The goal is a formation energy of -0.301 eV/atom for LaIn6 (P4/nbm), within 0.007 eV/atom. The setting varied is the share of In replaced by Ga. Calculations use PBEsol in VASP. Only the settings 0, 25, 66.7, 91.7 and 100 % are available for runs.

Run one uses 100 %. It yields -0.404 eV/atom. The first run used the setting at one end of the range, and its value is too low. Only settings on one side of it remain. The next run uses 66.7 %. It gives -0.324 eV/atom. More change in the same direction is needed. The next run uses 25 %. It yields -0.297 eV/atom. This value lies within the tolerance. The search is complete after three runs.